Calculations with CP2K at the rev-vdW-DF2 level were carried out candidate by candidate to find which of 14 crystals of space group P-6m2 that contain sulfur has a formation energy of -0.87 eV/atom within 0.04 eV/atom.

The following table collects the volumes per atom of the candidates, which are known from earlier calculations.

```
candidate,volume per atom (Å³)
Ga2SeS,23.66
HgSnS2,32.44
TaMo3Te6S2,24.76
MoSnS4,20.30
TiMoS4,18.32
TaSnS4,21.00
WSnSe2S2,21.75
MoSeS,19.30
ZnSnS2,27.71
ZrMoS4,20.09
ReMo3S8,17.98
In2SeS,28.54
CdSnS2,31.55
WSeS,19.39
```

In earlier results for crystals of space group P-6m2 that contain sulfur, crystals with a larger volume per atom mostly had a higher formation energy as well, which guides the selection here. We began with TaMo3Te6S2, whose formation energy comes out as -0.37 eV/atom. Being too high, this led us to a candidate with a smaller volume per atom, namely ReMo3S8 (17.98 Å³), for which the calculation gives -0.89 eV/atom. With this result, the search has found the crystal it was looking for, after two runs.